The aim is to find, among 13 crystals that contain beryllium, a crystal whose mean nearest-neighbour distance is 2.331 Å to within 0.030 Å. Candidates were calculated one after another using PBEsol in VASP. The known mean atomic masses of the candidates are as follows.

| candidate | mean atomic mass (u) |
|---|---|
| Zn3BeSe4 (R3m) | 65 |
| BeAg2GeS4 (I-42m) | 53 |
| Be3PbSe2S2 (R3m) | 57 |
| La2Be3Sb4 (P-6m2) | 88 |
| BeAl2C2 (P-3m1) | 17 |
| KBe2BCl2O3 (R32) | 21 |
| Li2BeSnS4 (I-4) | 34 |
| BeHg3O4 (I-42m) | 84 |
| Be4Se3S (P-43m) | 38 |
| BeAl2SiAs4 (I-42m) | 49 |
| ZnBe2Cd2Te5 (R3m) | 95 |
| ScBe5 (P6/mmm) | 15 |
| ZnBe3Te4 (P-43m) | 75 |

The selection is guided by earlier results for crystals that contain beryllium: in these, a higher mean atomic mass mostly goes with a larger mean nearest-neighbour distance.

For ZnBe2Cd2Te5, the first candidate, the calculated mean nearest-neighbour distance is 2.549 Å.

As the result exceeds the target, the search moves to a lower mean atomic mass. The next candidate, ZnBe3Te4 (75 u), yields 2.466 Å.

Linear estimate from the last two points: target at a mean atomic mass of about 42 u. Closest remaining candidate: Be4Se3S, at 38 u. Result: 2.160 Å.

Linear estimate from the last two results: a mean atomic mass of about 59 u. The closest remaining candidate is Be3PbSe2S2, at 57 u. It gives 2.243 Å.

The next candidate is Zn3BeSe4, selected for its higher mean atomic mass of 65 u, since the previous value was too low. Its result is 2.357 Å.

This is the crystal that was looked for, and the search concludes after five runs.